We look for a formation energy of -0.260 eV/atom, within 0.060 eV/atom, among 12 crystals that contain sodium, calculating one candidate at a time with PBE in the unnamed plane-wave code.

For guidance we use the mean atomic mass, which is known for all candidates:

\begin{tabular}{lr}
\hline
candidate & mean atomic mass (u) \\
\hline
NaH2ClO (Cmcm) & 15.3 \\
NaEuInHg (P4/nmm) & 122.6 \\
Na3TaSe4 (I-43m) & 70.7 \\
NaLiSn4As4 (P2/m) & 80.4 \\
NaSc3HgAs4 (P-43m) & 73.1 \\
NaLiMgMn3O8 (R3m) & 24.8 \\
Na2CO3 (C2/m) & 17.7 \\
Na4Li2MnCl8 (I4/mmm) & 29.6 \\
NaAgO (P-42m) & 49.0 \\
Na2TaNbS6 (R3) & 51.2 \\
Na2LiRh3O6 (C2/m) & 38.1 \\
Na4Zn4AsP3 (P-43m) & 43.4 \\
\hline
\end{tabular}

Earlier results show a rule for crystals that contain sodium: if the mean atomic mass is higher, the formation energy is mostly higher too. The choice follows this rule.

First comes Na2LiRh3O6: -1.140 eV/atom. Too low. We pick a crystal with a higher mean atomic mass, NaLiSn4As4 (80.4 u), and get -0.247 eV/atom. After two runs, NaLiSn4As4 reaches -0.247 eV/atom, which meets the target of -0.260 eV/atom.